This page tracks a search: what strain along [010] under uniaxial stress brings the maximum zone-centre phonon frequency without LO shift of AlSb (Cmcm) to 258.73 cm⁻¹, to within 0.40 cm⁻¹? The calculations use PBEsol in the unnamed plane-wave code. We pick the answer from -3, -1.5, 0, +1.5 and +3 %, because those are the only settings we can run.

At +1.5 %, the first calculation yields 257.53 cm⁻¹.

This is too low, and one run does not show which way to go, so we try +3 % next. It gives 258.58 cm⁻¹. With this result inside the tolerance, the search is complete.